For Rb3As (P6/mmm), the isotropic strain giving a volume per atom of 47.37 Å³ within 0.30 Å³ is searched for, using PBEsol as implemented in the unnamed plane-wave code. The settings considered here are restricted to -5.93, -5.37, -2.53, -1.14, 0 and +2.07 %.

Starting at -2.53 %, the calculation gives 51.93 Å³. It is known that a stretched lattice has more volume per atom. With the current value too high, the calculation was therefore repeated at -5.93 %, which yielded 46.68 Å³. From a straight line through the two most recent results, the target is expected at about -5.48 %. The run is made at -5.37 %, the nearest available setting, and gives 47.52 Å³. The target is thus reached within the tolerance, and the search was completed after three runs.

In the table below, the runs are reproduced in the order in which they were made.

```
strain (%),volume per atom (Å³)
-2.53,51.93
-5.93,46.68
-5.37,47.52
```